### Adjusting biaxial strain in the (100) plane to reach a chosen density in ZrHf3Si4S4 (I4mm)

The question is at which biaxial strain in the (100) plane the density of ZrHf3Si4S4 (I4mm) comes to 7.200 g/cm³, within 0.020 g/cm³. The runs use PBE in the unnamed plane-wave code. Runs are possible only at -1.6, -0.8, 0, +0.8 and +1.6 %.

The first run, at 0 %, gives 7.114 g/cm³. Result so far: too low. From physics, stretching a crystal usually lowers its density. The search therefore continues with -1.6 %, which gives 7.284 g/cm³. A straight line through the last two runs reaches the target at about -0.81 %. The nearest available setting is -0.8 %. It gives 7.200 g/cm³. The result is close enough to the target. No further run is needed.